I am looking for a crystal among 12 crystals of space group P6/mmm whose maximum zone-centre phonon frequency without LO shift is 438 cm⁻¹, give or take 20 cm⁻¹. Each candidate is calculated separately with PBEsol in the unnamed code. I collected the mean nearest-neighbour distance of the candidates from earlier calculations in the following table.

```
candidate  mean nearest-neighbour distance (Å)
TaCu2                                   2.4883
ZrCo3B2                                 2.1669
LaAg3B2                                 2.4481
HfB2                                    2.0357
ScNbB4                                  2.0071
BaSi2                                   2.7205
In2Ni3Au                                2.5766
LaPd2Si3                                2.6532
ZnCo                                    2.4328
MgB2                                    2.0080
NaIn2                                   3.0814
TiCu2                                   2.4521
```

Earlier results for crystals of space group P6/mmm show that those with a larger mean nearest-neighbour distance mostly have a lower maximum zone-centre phonon frequency without LO shift. This relation guides the choice among the candidates.

1. For MgB2, the first candidate, I get 694 cm⁻¹.
2. Above the target, so next comes LaAg3B2, whose mean nearest-neighbour distance is larger at 2.4481 Å. It gives 445 cm⁻¹.

That matches the target of 438 cm⁻¹, and the search ends after two runs.